### Finding a crystal with a set density among crystals of space group Pmm2 that contain iridium

This search runs through 11 crystals of space group Pmm2 that contain iridium one by one. It stops at a density of 7.957 g/cm³, within 0.300 g/cm³. All calculations use PBE in CP2K. Below, each candidate appears with its known mean atomic mass.

| candidate | mean atomic mass (u) |
|---|---|
| PtIrWMo | 166.8 |
| Al3Ir | 68.3 |
| AgIrWMo | 145.0 |
| NiIrSiGe | 87.9 |
| NiIrSi2 | 76.8 |
| Pt2Ir2WMo3 | 155.8 |
| Rh3Ir | 125.2 |
| IrMoSiGe | 97.2 |
| PtIrSi2 | 110.9 |
| PdIrSi2 | 88.7 |
| TaAgIrMo | 144.2 |

Earlier results cover crystals of space group Pmm2 that contain iridium. In these, the density is mostly higher where the mean atomic mass is higher. The search uses this as a guide.

1. First up: IrMoSiGe, with a calculated density of 11.242 g/cm³.
2. The value lies above the target. A candidate with a lower mean atomic mass is needed. Al3Ir, at 68.3 u, gives 7.750 g/cm³.

The result matches 7.957 g/cm³. This crystal is the answer.